Screening crystals that contain gallium for a target band gap

Using LDA in GPAW, candidates from 11 crystals that contain gallium are calculated one after another to find a band gap of 0.56 eV, within 0.09 eV.

The table below lists the mean atomic mass, already known, for each candidate.

| candidate | structure | mean atomic mass (u) |
|---|---|---|
| LiGaBr4 | Cmmm | 66.05 |
| GaAl3As4 | Cm | 56.29 |
| GaIn3Se3S | P3m1 | 85.39 |
| ScGaO3 | R32 | 32.54 |
| AlGaInAs3 | Pmn2_1 | 72.72 |
| AlGaInAs3 | P3m1 | 72.72 |
| Ga3Sb2As | P3m1 | 87.94 |
| Al3GaSb4 | I2_12_12_1 | 79.71 |
| GaBN2 | Pmm2 | 27.14 |
| Ga2CdSe4 | I-4 | 81.11 |
| SrGa2 | P6/mmm | 75.69 |

Among crystals that contain gallium, a higher mean atomic mass has mostly gone with a smaller band gap in earlier results. The choice of candidates follows this trend.

For SrGa2, the first candidate, the band gap comes out as 0.00 eV. Too low. Next comes AlGaInAs3 (Pmn2_1), whose mean atomic mass is lower, at 72.72 u, and its result is 0.54 eV. Its value matches the target of 0.56 eV within the tolerance, so the search ends here.